Matching a required lattice parameter a within a set of crystals of space group I4mm that contain nitrogen

Among 10 crystals of space group I4mm that contain nitrogen, one with a lattice parameter a of 4.33 Å (within 0.05 Å) is sought. Candidates are calculated one after the other with LDA in VASP.

The mean atomic mass is already known for every candidate and is listed below.

| candidate | mean atomic mass (u) |
|---|---|
| Ta2Nb5WC2N6 | 69.90 |
| YSc2In2N5 | 47.85 |
| YSc2Al2N5 | 30.28 |
| YSc2Ga2N5 | 38.83 |
| Zr2Hf2TiN5 | 65.73 |
| Ti2VC2N | 30.78 |
| Ta2NbW5C2N6 | 92.63 |
| Ti2NbC2N | 37.78 |
| HfTi2C2N | 52.04 |
| HfTi2N2O | 53.04 |

Since earlier results for crystals of space group I4mm that contain nitrogen show that a larger lattice parameter a is mostly found together with a higher mean atomic mass, the candidates were chosen accordingly.

The search begins with YSc2Al2N5. Its lattice parameter a comes out as 3.11 Å. Too low a value is obtained, so the search moves to a higher mean atomic mass. Ta2Nb5WC2N6, at 69.90 u, gives 4.33 Å. The search therefore stops here, since this is the crystal that was sought.